At which share of Te replaced by S does the formation energy of GeSnTeSe (Amm2) reach -0.2581 eV/atom, within 0.0030 eV/atom? Calculations with PET-OMAD-S in UPET 0.3.1 answer this. The available settings are limited to 0, 33.3, 66.7 and 100 %.

The run at 66.7 % comes first and gives -0.2847 eV/atom. The first value falls short of the target. A run at 0 % is needed to show the direction and yields -0.2479 eV/atom. A linear estimate from the last two results puts the target near 18 %. The closest setting is 33.3 %, which gives -0.2561 eV/atom. This meets the target of -0.2581 eV/atom within the tolerance, and the search stops after three runs.